At which biaxial strain in the (0001) plane does the density of InAs (wurtzite) come to 5.54 g/cm³, within 0.01 g/cm³? Calculations with PBEsol in GPAW give the answer. Results can be looked up for the settings -0.5, 0, +0.5 and +1 %, but not for any intermediate setting.

The search begins with a run at 0 %. The result is 5.61 g/cm³.

Given that the value is too high and that stretching a crystal usually lowers its density, the appropriate next setting is +0.5 %. It yields 5.57 g/cm³.

From a linear estimate based on the last two runs, the target should lie at about +0.88 %. Running at +1 %, the closest available setting, gives 5.54 g/cm³.

With this result the target of 5.54 g/cm³ is met, and the search ends.